**Finding a target density among crystals of space group C222**

Among 9 crystals of space group C222, one is sought whose density lies within 0.200 g/cm³ of 3.386 g/cm³. Candidates are calculated one after the other, using SevenNet-l3i5 in SevenNet 0.13.0. The mean atomic mass of each candidate is already known and listed below.

| candidate | mean atomic mass (u) |
|---|---|
| Si5Pb3 | 95.25 |
| NiPdSn8 | 111.48 |
| Ti3NbO8 | 30.37 |
| Ge2CO6 | 28.14 |
| Ge2SnO6 | 40.00 |
| NiAuSn8 | 120.53 |
| Sn5Pb3 | 151.89 |
| Ge5Pb3 | 123.09 |
| ZrTiGe2O8 | 34.36 |

For crystals of space group C222, the mean atomic mass and the density mostly rise together. Earlier results show this. The choice of the next candidate follows it.

The search starts with Sn5Pb3. The result is 8.303 g/cm³. Above the target. The search turns to Ge2SnO6, whose mean atomic mass is 40.00 u, a lower value. Its result is 3.554 g/cm³. This crystal is the match. The search took two runs.